Here we go through 10 chromium-doped crystals, calculating the substitution energy of one at a time with PBEsol in Quantum ESPRESSO, until one reaches 1.28 eV within 0.05 eV. From earlier calculations, the candidates have the following changes in volume per atom.

| candidate | crystal structure | defect | change in volume (%) |
|---|---|---|---|
| VO2 | P4_2/mnm | Cr-doped, cell of 24 atoms | -0.3 |
| VB2 | P6/mmm | Cr-doped, cell of 24 atoms | -0.5 |
| MnS | rock salt | Cr-doped, cell of 32 atoms | 0.4 |
| Ca2Mn3O8 | C2/m | Cr-doped, cell of 26 atoms | 0.4 |
| Cu2O | Pn-3m | Cr-doped, cell of 24 atoms | 1.2 |
| W3Mo4 | R3m | Cr-doped, cell of 28 atoms | -0.9 |
| MnMoO4 | P2/c | Cr-doped, cell of 24 atoms | -10.0 |
| WMo2 | CdI2 type | Cr-doped, cell of 27 atoms | -1.0 |
| MnAu | CsCl type | Cr-doped, cell of 32 atoms | -0.7 |
| MgMnS3 | R-3 | Cr-doped, cell of 30 atoms | 0.1 |

Among chromium-doped crystals, a larger change in volume per atom has in earlier results mostly gone with a lower substitution energy, and we use this to pick the next candidate.

1. Our first choice is Cr-doped MnAu, with a result of 1.42 eV.
2. Too high, so we pick a larger change in volume per atom. For Cr-doped MgMnS3, with 0.1 %, we get 0.23 eV.
3. A linear estimate from the last two results places the target near a change in volume per atom of -0.6 %. The closest remaining candidate is Cr-doped VB2, with -0.5 %. It gives 1.25 eV.

This crystal meets the target of 1.28 eV, so the search stops after three runs.